Which pressure gives K3LiO2 (Pn-3m) a density of 2.897 g/cm³, to a tolerance of 0.030 g/cm³? Runs with r2SCAN in VASP settle the question. Runs can be performed only at 0, 4, 8, 12 and 16 GPa.

The search begins at 8 GPa, which gives 2.620 g/cm³. The search has so far produced a value that is too low. Because pressure raises the density, it proceeds to 16 GPa, where the result is 2.881 g/cm³. The result meets the target within the tolerance, and the search stops here, after two runs.